This section searches for the biaxial strain in the (100) plane that gives NbAs (I4_1md) a density of 7.942 g/cm³, within 0.020 g/cm³, using HISS+SOC in the unnamed plane-wave code. Runs are limited to -2.4, -1.2, 0, +1.2 and +2.4 %, and no other setting can be chosen.

A first run at 0 % yields 8.156 g/cm³. The current value is too high. Since stretching a crystal usually lowers its density, the next setting has to lie on the side that corrects this, which is +2.4 %. It gives 7.944 g/cm³. The result is within the tolerance, which ends the search.